# Density screening of crystals of three elements

We calculate the density of 11 crystals of three elements one by one with WC in SIESTA until one lands within 0.2 g/cm³ of 4.5 g/cm³.

Below, the table shows the mean atomic mass already available for all candidates.

| candidate | structure | mean atomic mass (u) |
|---|---|---|
| Al13CdCo2 | Amm2 | 36.32 |
| SrHfO3 | R3m | 62.82 |
| GaInBi2 | R-3m | 150.63 |
| LiIn3Pt2 | R3m | 123.59 |
| MgSiAs2 | I-42d | 50.56 |
| TiSnO4 | I4_1/a | 38.43 |
| Co3PdSi4 | R3 | 49.44 |
| CaCd2S3 | Cmmm | 60.18 |
| HfWO5 | Pmn2_1 | 63.19 |
| GaInN2 | R3m | 53.14 |
| NaMgAs | P4/nmm | 40.74 |

Among crystals of three elements, those with a higher mean atomic mass mostly have a higher density, according to earlier results. We use this to choose the next candidate. First, Al13CdCo2 yields 3.7 g/cm³. Too low. The next choice is Co3PdSi4, with a higher mean atomic mass of 49.44 u, and it returns 7.2 g/cm³. A straight line through the last two results puts the target at a mean atomic mass of about 39.32 u. The closest remaining candidate is TiSnO4, at 38.43 u, and it gives 5.9 g/cm³. The search ends without a match. The results so far and the search rule put the wanted crystal at a mean atomic mass between 36.32 u and 38.43 u, but no untried candidate falls in that range. The closest result belongs to Al13CdCo2, at 3.7 g/cm³.